## Finding the pressure at which SnSiO4 (Cmmm) reaches a target minimum direct gap

The aim is to find the pressure at which SnSiO4 (Cmmm) has a minimum direct gap of 2.17 eV, within 0.02 eV. Each run is a PBEsol calculation in Quantum ESPRESSO 7.5. The available settings are 0, 2, 4 and 8 GPa, and runs at any other setting are not possible.

The first run, at 4 GPa, gives 2.27 eV. Too high. To find the direction, a second run follows at 0 GPa, giving 2.07 eV. A linear estimate from the last two runs puts the target near 2.0 GPa. The next run is at 2 GPa, the closest setting available, and gives 2.17 eV. This matches the target within tolerance. Three runs in total.

The table lists every run above in the order of execution.

```
pressure (GPa)  minimum direct gap (eV)
4                                  2.27
0                                  2.07
2                                  2.17
```